**Finding the pressure that gives AlIn2SbAs2 (P3m1) a prescribed lattice parameter a**

Calculations with r2SCAN in VASP 6.6.1 are used to determine the pressure at which the lattice parameter a of AlIn2SbAs2 (P3m1) equals 4.270 Å, within 0.004 Å. The settings at which a calculation may be performed are restricted to 0, 1, 2 and 3 GPa.

A first run is made at 0 GPa, and a value of 4.318 Å is obtained. The next setting is fixed by the observation that pressure usually shortens the lattice parameters. As the present value is too high, the run is made at 2 GPa. It gives 4.269 Å. This value is accepted, as it lies within the tolerance of the target. By interpolation between the runs, a value of exactly 4.270 Å is estimated at approximately 1.96 GPa.